This record follows a search through 9 films that contain silicon for an ionisation energy of 7.9 eV, within 0.1 eV. Each candidate is calculated in turn with HSE06@PBE, using GPAW. The structures used here are not relaxed with the same method. They were relaxed earlier with PBEsol.

Earlier calculations give the band gap for every candidate, as shown in the following table.

```
candidate             crystal structure                              film  band gap (eV)
Si5S2O8(001)                          –             9 Å, S at the surface            4.2
SiC3(11-20)                         R3m                             5.6 Å            1.2
CaLi2SiO4(100)                    I-42m                            12.6 Å            5.6
BaSiN2(001)                        Cmce                             3.8 Å            2.4
Hf3Si2O10(001)                        –            8 Å, Si at the surface            5.3
Zn5Si5Se2C5S3(11-20)                  –            8 Å, Se at the surface            1.7
Si3GeH(010)                           –  13 Å, H-capped, H at the surface            1.1
Si5Sn(100)                        I-4m2                   4.0 Å, H-capped            2.2
SiSn(11-20)                        P3m1                   6.4 Å, H-capped            2.0
```

We rely on a trend seen in earlier results for films that contain silicon. Those with a larger band gap mostly have a higher ionisation energy.

First we calculate CaLi2SiO4(100), which gives 8.2 eV. The value is too high, which points to a smaller band gap. The next choice, Hf3Si2O10(001) at 5.3 eV, yields 8.6 eV. With Hf3Si2O10(001) the value moved the wrong way, despite its band gap. Other factors matter too, and the search goes on. Since the result exceeds the target, the next choice is Si5S2O8(001), whose band gap of 4.2 eV is smaller. It yields 7.9 eV. This is the crystal we were looking for, and the search ends here.